**Biaxial strain in the (010) plane needed to reach a target density in MgSiN2 (Pna2_1)**

At which biaxial strain in the (010) plane does the density of MgSiN2 (Pna2_1) reach 3.12 g/cm³, within 0.01 g/cm³? This is answered here by calculations with PBE+D3(BJ) in VASP 6.6.1. The runs were limited to -1.2, 0, +1.2 and +2.4 %, and any answer has to be chosen from among these settings.

We begin at 0 %, where the calculation gives 3.16 g/cm³.

Because stretching a crystal usually lowers its density, a result that is too high tells us which side to search on. The next run uses +2.4 % and gives 3.07 g/cm³.

A linear estimate from the last two results puts the target near +1.1 %. We run the closest available setting, +1.2 %, and obtain 3.12 g/cm³.

This meets the target within the tolerance, and the search stops after three runs.